Task: find the share of Ba replaced by Li at which the volume per atom of Ba (bcc) reaches 49.446 Å³, within 2.000 Å³. Calculations with PBEsol in VASP. Runs are available only at 0, 25, 50, 75 and 100 %.

At 75 %: 32.740 Å³.

To see which way to go from a value that is too low, run at 50 %. It gives 40.530 Å³.

Estimate by straight line: 21 %. Next run at 25 %: 48.223 Å³.

This is within the tolerance around the target of 49.446 Å³, so the search ends here after three runs.

All runs described above, in the order they were made:

| share replaced (%) | volume per atom (Å³) |
|---|---|
| 75 | 32.740 |
| 50 | 40.530 |
| 25 | 48.223 |